Among 14 crystals of space group R-3m, one with a density of 6.134 g/cm³ to within 0.300 g/cm³ is sought. Each candidate in turn is calculated with PET-OMat-S in UPET.

Below, each candidate is listed with its mean atomic mass, which is already known.

```
candidate   mean atomic mass (u)
Y4MgScRh2                  78.84
Sn2PN                      70.60
Ag3Pd3Sn2                 110.04
ScAl2GaN4                  28.08
MgCdO2                     42.18
AlIr                      109.60
MnCo2Ni2                   58.04
YbMnO2                     65.00
CrFeRh4Ge2                 83.09
Nb2Cr3Mo                   72.96
CuBiF4                     58.09
NiPdSi4                    46.24
Al3Ir                      68.29
Ni3Pb2                    118.10
```

Since earlier results for crystals of space group R-3m mostly pair a higher mean atomic mass with a higher density, the candidates are chosen accordingly.

For MnCo2Ni2, the first candidate, the calculated density is 8.888 g/cm³. Since the value is too high, ScAl2GaN4 is chosen next for its lower mean atomic mass of 28.08 u. It yields 4.885 g/cm³. By a linear estimate, a mean atomic mass of about 37.43 u should meet the target. Among the remaining crystals, MgCdO2 lies nearest with 42.18 u. Its result is 6.017 g/cm³. With this result the search is complete after three runs, and this crystal is the one sought.